## Selection among crystals that contain indium by Young's modulus

Among 11 crystals that contain indium, which one has a Young's modulus of 52 GPa, to within 1 GPa? Candidates are calculated one after the other with PBE+D3(BJ) in GPAW. Values of the formation energy from earlier calculations are available for each candidate and are shown in the table below.

```
candidate,structure,formation energy (eV/atom)
InS,C2/m,-0.621
InSbTeSe2,R3m,-0.297
GaIn3Te4,P3m1,-0.272
In2SeS,P3m1,-0.543
GaIn3Se4,Cm,-0.494
InTe,R3m,-0.274
GaInTe2,P-6m2,-0.281
InS,rock salt,-0.538
Ga3InS4,P3m1,-0.684
In2S3,R-3m,-0.667
InTe,P-6m2,-0.274
```

Among crystals that contain indium, a higher formation energy has mostly been found together with a lower Young's modulus in earlier results, and the search is directed accordingly.

The first calculation is carried out for InSbTeSe2 and yields a Young's modulus of 38 GPa. The value lies below the target. The search therefore moves to In2S3, whose formation energy of -0.667 eV/atom is lower, and obtains 59 GPa. From the last two results, a linear estimate indicates a formation energy of approximately -0.544 eV/atom. The next candidate is therefore In2SeS (-0.543 eV/atom), with the result 42 GPa. On a linear estimate from the last two results, the target corresponds to a formation energy of about -0.616 eV/atom. The candidate nearest to this is InS (C2/m), at -0.621 eV/atom, and the calculation gives 52 GPa. The value agrees with the target of 52 GPa within the tolerance, so this crystal is the one being looked for.